# Volume per atom across crystals of three elements and choice of a crystal with the wanted value

Among 11 crystals of three elements, one with a volume per atom of 14.22 Å³ to within 0.50 Å³ was sought. Candidates were calculated one at a time with PET-OMAD-S in UPET.

The mean atomic mass is already known for every candidate and is listed below.

| candidate | mean atomic mass (u) |
|---|---|
| Zn3AsP (Cmme) | 60.4 |
| V4GaS8 (F-43m) | 40.8 |
| GaB2As3 (P3m1) | 52.7 |
| MgZnO2 (Pmn2_1) | 30.4 |
| ZrHfN2 (I4_1/amd) | 74.4 |
| NbSi2B (R3m) | 40.0 |
| TaPtRu2 (Heusler) | 144.5 |
| SiGe2Pb (F-43m) | 95.1 |
| In2AgSn2 (I4/mmm) | 115.0 |
| ZrSiO (P4/nmm) | 45.1 |
| Zr2Al3Tl3 (P-4m2) | 109.6 |

Since, for crystals of three elements, a higher mean atomic mass has mostly been found together with a larger volume per atom, this trend served as a guide for the choice.

To begin, In2AgSn2 is taken, giving a volume per atom of 23.84 Å³.

Too high. A crystal with a lower mean atomic mass is chosen, V4GaS8 (40.8 u), and gives 16.56 Å³.

The value lies above the target. The search therefore moves to MgZnO2, whose mean atomic mass of 30.4 u is lower, and obtains 11.86 Å³.

A straight line through the last two results puts the target at a mean atomic mass of about 35.6 u. Of the remaining candidates, NbSi2B comes nearest (40.0 u) and gives 13.49 Å³.

Based on the results so far and the rule guiding the search, the sought crystal should have a mean atomic mass between 40.0 u and 40.8 u. None of the untried candidates falls in this interval, so the search ended without a match after four runs. The closest result was that of NbSi2B, at 13.49 Å³.